Finding the right biaxial strain in the (110) plane for a chosen strain normal to the plane in VAu4 (I4/m)

At which biaxial strain in the (110) plane does the strain normal to the plane of VAu4 (I4/m) reach 1.729 %, within 0.300 %? Calculations with PBE in VASP can answer this. Runs were possible at a fixed set of settings only. These were -2.4, -1.2, +1.2 and +2.4 %.

The search begins at +2.4 %, with a result of -2.765 %. The search tries -1.2 % next and gets 1.610 %. The reason for this choice is simple. The value was too low, and a crystal that is stretched in a plane usually gets thinner across it. That is within the tolerance, and the search ends.